Using PET-MAD-S 1.6 in UPET, we looked for the biaxial strain in the (0001) plane at which the density of Al2PN (R3m) equals 2.73 g/cm³ to within 0.01 g/cm³. Runs are only possible at the following settings: -1.5, -0.75, 0, +0.75 and +1.5 %.

The search begins at 0 %, where the value is 2.76 g/cm³. Our current value is too high. Physics points the way here: stretching a crystal usually lowers its density. Following that, we moved to +1.5 % and obtained 2.70 g/cm³. From a straight line through the previous two points, the target should lie at roughly +0.75 %. Running at the nearest setting, +0.75 %, gives 2.73 g/cm³. With that, the result sits within the tolerance of the target, and the search closes after three runs.

Below, each run mentioned in the text appears once, in the same order as it was made.

```json
[
  {"strain (%)": 0, "density (g/cm³)": 2.76},
  {"strain (%)": 1.5, "density (g/cm³)": 2.70},
  {"strain (%)": 0.75, "density (g/cm³)": 2.73}
]
```